## Adjustment of share of Sc replaced by In to reach the required lattice parameter a of YSc2AlN4 (R3m)

Objective: find the share of Sc replaced by In at which the lattice parameter a of YSc2AlN4 (R3m) reaches 3.214 Å, within 0.003 Å. Method: PET-MAD-S 1.6 calculations in UPET 0.3.1. The set of permitted settings is 0, 25, 50, 75 and 100 %. Runs outside this set are not possible.

Run 1 at 100 %: 3.243 Å.

First run at an extreme setting: value too high. Remaining settings are all on one side. Next run: 75 %, result 3.231 Å.

A straight line through the last two runs reaches the target at about 40 %. The nearest available setting is 50 %, which gives 3.215 Å.

This is within tolerance of the target, and the search ends.